Search over 11 crystals of space group R32 that contain oxygen for a band gap of 3.372 eV within 0.200 eV. Method: PBEsol in Quantum ESPRESSO 7.5, one candidate per run.

Formation energy for each candidate, from earlier calculations:

```
candidate  formation energy (eV/atom)
LaYAl2O6                       -3.397
SrHfAl2O6                      -3.115
LiAgBi2O6                      -0.873
KLiTa2O6                       -2.709
VAlO3                          -2.663
Y2TiGeO6                       -2.689
BaHfAl2O6                      -2.980
Ag3BO3                         -0.847
KLiNb2O6                       -2.549
Y2TiPbO6                       -2.719
Y2TiSnO6                       -2.715
```

Earlier results for crystals of space group R32 that contain oxygen show that those with a higher formation energy mostly have a smaller band gap. This guides the choice.

The first candidate is Y2TiGeO6, with a band gap of 0.799 eV. Too low, hence SrHfAl2O6, with formation energy -3.115 eV/atom, which is lower. It gives 3.828 eV. By a straight line through the last two results, the target lies at a formation energy of about -3.051 eV/atom, so BaHfAl2O6 (-2.980 eV/atom) is next: 3.252 eV. This crystal is therefore the answer, found after three runs.